Screening of crystals of space group I4mm for a target shear modulus

It is to be found which of 10 crystals of space group I4mm reaches a shear modulus of 32.64 GPa to within 2.00 GPa. For this, MACE-MPA-0+D3(BJ) calculations in MACE are run on one candidate at a time.

For each candidate, the volume per atom has been determined in earlier calculations. These values are collected in the table below.

| candidate | volume per atom (Å³) |
|---|---|
| Ti2SnPbO6 | 13.9 |
| La3YI4O4 | 25.0 |
| Sc3AlGaN5 | 10.5 |
| Ac4BrCl3O4 | 20.9 |
| LaY3I4O4 | 24.2 |
| BaLaGaO4 | 14.2 |
| Y2BiSb3Br2O8 | 16.2 |
| ScBiSeO2 | 16.4 |
| YGaPbO4 | 12.9 |
| MgSnS2 | 20.9 |

The selection is guided by a trend seen in earlier results for crystals of space group I4mm: where the volume per atom is larger, the shear modulus is mostly lower. A first calculation was made for LaY3I4O4, giving 23.09 GPa. To bring the result up, a candidate with a smaller volume per atom is needed. The next calculation is for Ac4BrCl3O4, with a volume per atom of 20.9 Å³, and gives 31.64 GPa. Since this crystal meets the target, it is taken as the result of the search, which required two runs.